Among 11 crystals that contain aluminium we look for a crystal whose elastic constant C11 is 232.01 GPa to within 10.00 GPa. Each candidate is calculated separately with SCAN, using VASP 6.6.1.

The table below gives the formation energy of every candidate, taken from earlier calculations.

```
candidate	formation energy (eV/atom)
Al2SbAs (P-4m2)	-0.3666
Al4As3P (P-43m)	-0.6335
AlPd (CsCl type)	-1.0451
Al3SbAs2 (P3m1)	-0.4299
MgZrAl2O6 (P4/mmm)	-3.0439
ZrAl2PbO6 (P4/mmm)	-2.8652
Al4Sb3As (I-42m)	-0.2912
YAlO3 (R32)	-3.4795
AlAs (wurtzite)	-0.5943
Al2BAsP2 (I-4m2)	-0.3404
Al4SbAs3 (P-43m)	-0.4713
```

For crystals that contain aluminium, earlier results suggest that a higher formation energy usually comes with a lower elastic constant C11, so the choice follows that trend.

The calculation for Al2SbAs, the first candidate, gives an elastic constant C11 of 121.68 GPa. The last value is too low. Choosing a lower formation energy leads to Al4As3P, with a formation energy of -0.6335 eV/atom, which gives 118.62 GPa. The result for Al4As3P departs from the expected trend and takes the value away from the target, so the formation energy cannot be all that matters. The search continues. Since the value falls short of the target, we turn to a crystal with a lower formation energy, AlPd (-1.0451 eV/atom). Its result is 229.85 GPa. The search ends here after three runs: this crystal meets the target.